Finding the strain along [001] under uniaxial stress that gives ZrW3Se8 (Pmm2) a chosen transverse strain

The transverse strain of ZrW3Se8 (Pmm2) depends on the strain along [001] under uniaxial stress. We look for the strain along [001] under uniaxial stress that gives 0.18 %, within 0.02 %. For this we run PBE+D3(BJ) calculations in GPAW. Settings in between cannot be run. The allowed settings are -1, -0.5, +0.5 and +1 %.

We start at −0.5 %. The result is 0.09 %. So far the result is too low. Since a crystal that is stretched in one direction usually shrinks across it, we move to −1 %. The result is 0.18 %. This value is close enough to the target. No further runs are needed.